Among 14 films that contain palladium, one with a work function of 4.76 eV (tolerance 0.03 eV) is sought. Each candidate is calculated in turn with PBEsol in GPAW 26.7.0.

Known mean nearest-neighbour distances of the candidates, from earlier calculations:

| candidate | crystal structure | film | mean nearest-neighbour distance (Å) |
|---|---|---|---|
| NiPdSi2(010) | P2_1/m | 10.2 Å | 2.2944 |
| PdSeS(100) | Pca2_1 | 5.7 Å | 2.2556 |
| LiMgPdSn(110) | F-43m | 9.1 Å | 2.7110 |
| HfPdSi(010) | Pnma | 3.8 Å | 2.5466 |
| PdPtSe2S2(001) | P2_1/c | 8.4 Å | 2.2776 |
| ZnAl4Pd(11-20) | R-3m | 8.3 Å | 2.5143 |
| LiPd2Ge(110) | Heusler | 6.4 Å | 2.5201 |
| Zn2PdPt(001) | Cmcm | 6.1 Å | 2.6011 |
| PdPtSi2(100) | Pmn2_1 | 10.6 Å | 2.3930 |
| Pd5PtGe3(010) | Amm2 | 11.5 Å | 2.4748 |
| LiInAgPd(110) | F-43m | 6.8 Å | 2.7032 |
| MnFeNiPd(110) | Pmm2 | 6.4 Å | 2.4786 |
| PdGe(010) | Pnma | 7.1 Å | 2.4547 |
| NiPdGe(001) | P4/nmm | 6.2 Å | 2.4683 |

For films that contain palladium, earlier results link a larger mean nearest-neighbour distance mostly to a smaller work function. The next candidate is picked accordingly.

The first run, for HfPdSi(010), gives 4.56 eV. Too low. Next is Pd5PtGe3(010), whose mean nearest-neighbour distance is smaller (2.4748 Å). Result: 4.76 eV. So this crystal is the one sought.